**Finding the biaxial strain in the (001) plane that sets the minimum direct gap of Mg3Hf2O7 (Cmc2_1)**

At which biaxial strain in the (001) plane does the minimum direct gap of Mg3Hf2O7 (Cmc2_1) reach 4.181 eV, within 0.040 eV? Calculations with PBEsol in VASP 6.6.1 answer this. The available settings are 0, +1.5, +3 and +4.5 %, and no others.

Start at 0 %. The result is 4.479 eV.

The first value was too high, and it came from an end setting. Only one direction is open. The next run uses +1.5 % and gives 4.206 eV.

The value lies within the tolerance, so we stop.